This experiment searches 8 crystals of space group P-3m1 that contain bismuth for a maximum zone-centre phonon frequency without LO shift of 105.48 cm⁻¹, with a tolerance of 4.00 cm⁻¹. The maximum zone-centre phonon frequency without LO shift of each candidate is obtained separately with PBEsol in CP2K 2026.2.

Values of volume per atom from earlier calculations are given for all candidates in the table below.

\begin{tabular}{lr}
\hline
candidate & volume per atom (Å³) \\
\hline
Pb3Bi2 & 35.9 \\
Bi2SbTe3 & 32.6 \\
Au3Bi2 & 24.5 \\
Ag3Bi2 & 24.2 \\
Pt3Bi2 & 22.5 \\
Sn3Bi2 & 33.9 \\
Bi2SbS3 & 24.4 \\
CsMo2BiO8 & 22.4 \\
\hline
\end{tabular}

Within crystals of space group P-3m1 that contain bismuth, the volume per atom and the maximum zone-centre phonon frequency without LO shift have so far tended to move in opposite directions, those with a larger volume per atom mostly having a lower maximum zone-centre phonon frequency without LO shift. This informs the selection.

Au3Bi2 is calculated first, giving a maximum zone-centre phonon frequency without LO shift of 141.36 cm⁻¹. Too high. Moving to a larger volume per atom, the search takes Bi2SbTe3, whose volume per atom is 32.6 Å³, and obtains 109.67 cm⁻¹. Linear estimate from the last two results: a volume per atom of about 33.7 Å³. The closest candidate left is Sn3Bi2, at 33.9 Å³, which gives 106.18 cm⁻¹. This crystal is therefore the one sought, and no further candidates are examined.